Goal: the biaxial strain in its plane at which the band gap of Sc2TeSe2 (single layer) reaches 0.87 eV, within 0.02 eV. Calculations with HSE03 in VASP answer this. The structures used here had been relaxed with PBE. Only the settings -1.5, -0.75, 0, +0.75 and +1.5 % are available for runs.

At 0 %, the first run gives 1.07 eV. This is too high, and one run does not show which way to go, so a second run follows at +1.5 %. It gives 1.25 eV. The last two runs, joined by a straight line, point to about -1.67 %. The nearest setting available is -1.5 %, which gives 0.87 eV. The result meets the target of 0.87 eV within tolerance, and the search is complete.